For Si5GeN8 (I-4), I searched for the strain along [110] under uniaxial stress that gives a volume per atom of 9.995 Å³ within 0.008 Å³, using calculations with SevenNet-l3i5 in SevenNet. My calculations are limited to the settings -1.5, -0.75, 0, +0.75 and +1.5 %.

The first calculation was at −1.5 %, and the result was 9.957 Å³. The value so far was too low. Since stretching a crystal usually gives it more volume, I moved to 0 %, which gave 10.032 Å³. I drew a straight line through my last two results, which crosses the target near −0.74 %. The nearest setting available was −0.75 %, giving 9.995 Å³. That is close enough to the target of 9.995 Å³, and the search ended after three runs.